Looking through crystals of space group C2/m for the right volume per atom

Which of the 11 crystals of space group C2/m has a volume per atom of 11.121 Å³, give or take 0.300 Å³? I checked one candidate at a time with PBE calculations in VASP 6.6.1.

The table gives the mean atomic mass, known beforehand, for each candidate.

<table>
<tr><th>candidate</th><th>mean atomic mass (u)</th></tr>
<tr><td>Hf5N5O2</td><td>82.87</td></tr>
<tr><td>In9Ni2Pt11</td><td>149.85</td></tr>
<tr><td>AuPd2Pt12</td><td>183.38</td></tr>
<tr><td>AlInAg2O4</td><td>52.69</td></tr>
<tr><td>Li2NbMn3O8</td><td>28.54</td></tr>
<tr><td>Nd7Fe4B9</td><td>66.52</td></tr>
<tr><td>Co4RuSi10</td><td>41.18</td></tr>
<tr><td>SrRuO3</td><td>47.34</td></tr>
<tr><td>TiTaMn4</td><td>74.76</td></tr>
<tr><td>NaLiNi2O4</td><td>26.41</td></tr>
<tr><td>ZrVC2</td><td>41.55</td></tr>
</table>

Earlier results for crystals of space group C2/m show that those with a higher mean atomic mass mostly have a larger volume per atom as well, so I used that to guide the choice.

NaLiNi2O4 came first and gave 9.508 Å³. To bring the value up, I chose SrRuO3, with a higher mean atomic mass of 47.34 u, and it gave 13.142 Å³. Going by a straight line through the last two results, a mean atomic mass of about 35.70 u should hit the target. That made Co4RuSi10, with 41.18 u, the next choice, and it gave 13.194 Å³. For Co4RuSi10 the result went the opposite way from what the mean atomic mass suggested, so the mean atomic mass is not the only factor. To bring the value down, I chose Li2NbMn3O8, with a lower mean atomic mass of 28.54 u, and it gave 11.055 Å³. This one fits, and the search ended after four runs.